### The density of In2Ge2O7 (C2/m) as a function of the pressure

The question is at which pressure the density of In2Ge2O7 (C2/m) reaches 5.451 g/cm³, to within 0.020 g/cm³. Calculations with UPET 0.3.1 at the PET-OMat-S level are used to answer it. Calculations are, however, available only at 0, 3, 6 and 12 GPa, so the answer must be drawn from these settings alone.

Starting at 6 GPa, one obtains 5.694 g/cm³.

Because pressure raises the density, a value that is too high indicates which side of the range to explore. The next run, at 0 GPa, yields 5.449 g/cm³.

As this is within the tolerance of the target, the search is complete, having required two runs in all.